Finding the biaxial strain in the (001) plane that gives MgHgS2 (P-4m2) a desired elastic constant C33

The question here is at which biaxial strain in the (001) plane the elastic constant C33 of MgHgS2 (P-4m2) reaches 70 GPa, within 1 GPa. Calculations with PBEsol in Quantum ESPRESSO 7.5 are used to answer it. Calculations are available only at the following settings: -2, -1, 0, +1 and +2 %.

The search opens with a run at 0 %, which gives 65 GPa. Since the result is too low and one point says nothing about the trend, we add a run at -2 %. It gives 75 GPa. Following a straight line through the previous two results leads to about -1.0 %, so the next run is at -1 %. It gives 70 GPa. Since this agrees with 70 GPa within the tolerance, the search is complete after three runs.